Finding a chosen maximum zone-centre phonon frequency without LO shift among crystals of space group R-3

Among 10 crystals of space group R-3, one is wanted with a maximum zone-centre phonon frequency without LO shift of 876.96 cm⁻¹, give or take 20.00 cm⁻¹. The maximum zone-centre phonon frequency without LO shift comes from SevenNet-l3i5+D3(BJ) calculations in SevenNet, run for one candidate at a time.

For each candidate, the bulk modulus is known from earlier calculations:

```
candidate,bulk modulus (GPa)
Ba2Zr2Ti3O12,117.8
Na2NbSbO6,145.0
Ba2Hf7Se16,61.7
LuAl3O6,200.4
ScInO3,165.8
Ba2Hf7S16,80.5
LaTaPb2O6,101.0
La2ScAlO6,172.2
Li2TaNbO6,142.0
Li8GeO6,102.7
```

As a guide, earlier results show that crystals of space group R-3 with a higher bulk modulus mostly have a higher maximum zone-centre phonon frequency without LO shift.

The search starts with Li8GeO6, which gives 653.93 cm⁻¹.

To bring the value up, a crystal with a higher bulk modulus is needed. Na2NbSbO6, with a bulk modulus of 145.0 GPa, gives 858.01 cm⁻¹.

This crystal is within the tolerance, and the search is complete.